This section describes how I searched for the strain along [010] under uniaxial stress at which the transverse strain of ZrO2 (Pca2_1) equals 0.395 % within 0.090 %, with calculations at the PET-MAD-S 1.6 level in UPET 0.3.1. Only -3, -1.5, +1.5 and +3 % can be used as settings.

The first run, at +1.5 %, gives −0.441 %. I found the value to be too low. As a crystal that is stretched in one direction usually shrinks across it, the next setting to try was −3 %, and it gave 0.887 %. Drawing a straight line through the two most recent results puts the target at roughly −1.3 %. The nearest setting I can use is −1.5 %. It gives 0.423 %. This falls within the tolerance, which ends the search after three runs.